**Search among crystals that contain nickel for a target volume per atom**

This section records a search among 10 crystals that contain nickel for one with a volume per atom of 15.44 Å³, within 0.30 Å³. Each candidate was calculated in turn with SevenNet-l3i5 in SevenNet 0.13.0. The table below gives the known mean atomic mass of every candidate.

\begin{tabular}{lrr}
\hline
candidate & structure & mean atomic mass (u) \\
\hline
Co3Ni2Pd5 & P3m1 & 82.6 \\
NiCuAgSn & Pmn2\_1 & 87.2 \\
ScNiBi & half-Heusler & 104.2 \\
AlNi2Cu3AgSn & Pmm2 & 70.2 \\
BaNi2As2 & I4/mmm & 80.9 \\
NiPdPt4Ge3 & Pm & 129.3 \\
La2ZrNiO6 & P4/mmm & 52.4 \\
NiF2 & rutile & 32.2 \\
CoNiRu2 & P2/m & 79.9 \\
Ni3Pt2RuSi3 & Amm2 & 83.5 \\
\hline
\end{tabular}

I relied on a trend seen in earlier results for crystals that contain nickel: where the mean atomic mass is higher, the volume per atom is mostly larger as well.

A first run for Ni3Pt2RuSi3 gives 12.61 Å³. Since the result is too low, the next candidate has a higher mean atomic mass. I chose ScNiBi (104.2 u), which gives 20.38 Å³. The linear estimate from the last two results is a mean atomic mass of about 91.0 u. Among the remaining crystals, NiCuAgSn with 87.2 u is nearest, and its result is 15.62 Å³. This is the crystal sought, with a value that matches 15.44 Å³ within the tolerance.